We look for the strain along [110] under uniaxial stress that gives BeSe (zinc blende) a phonon-limited electron mobility at 300 K across the stress of 546.03 cm²/(V s), to within 10.00 cm²/(V s), using PBEsol in Quantum ESPRESSO. The mobility also draws on other calculations: HSE06 bands from VASP, and GGA electron–phonon couplings from Quantum ESPRESSO. The only settings we can calculate are -2.4, -1.2, 0, +1.2 and +2.4 %.

Starting point -1.2 %. Result: 632.13 cm²/(V s).

That is too high, and one run does not show which way to go. A second run at +1.2 % gives 468.97 cm²/(V s).

The linear estimate from the last two runs points to +0.1 %. We run at 0 %, the closest setting we have, and get 547.50 cm²/(V s).

This meets the target of 546.03 cm²/(V s), so no further runs are needed.